Search over share of Te replaced by Se for a chosen lattice parameter a of HgTe (zinc blende)

Runs with PET-MAD-S 1.6+D3(BJ) in UPET 0.3.1 are used to find the share of Te replaced by Se at which HgTe (zinc blende) reaches a lattice parameter a of 6.34 Å. A deviation of up to 0.02 Å is accepted. Calculations are available only at 0, 25, 50, 75 and 100 %.

At 100 %, the first run gives 6.16 Å. A value that is too low came from the first run. That run used a setting at the end of the range. The remaining candidates all lie on one side. 50 % comes next. The result is 6.35 Å. This is within the tolerance. The search ends here. By interpolation, the setting for exactly 6.34 Å is about 52.6 %.